### Dependence of the lattice parameter b of SrRuO3 (Cmcm) on pressure

This section finds the pressure giving SrRuO3 (Cmcm) a lattice parameter b of 9.87 Å, within 0.03 Å, using PBEsol calculations in SIESTA 5.4.2. The data set contains runs at 0, 5, 10 and 20 GPa and at no other settings.

Run 1: 0 GPa, result 9.99 Å. 10 GPa is chosen next. The value so far is too high, and pressure usually shortens the lattice parameters. The run with 10 GPa gives 9.71 Å. The last two runs, joined by a straight line, give an estimate of 4.3 GPa. At 5 GPa, the nearest setting available, the result is 9.85 Å. The result matches 9.87 Å within the tolerance. The search ends after three runs.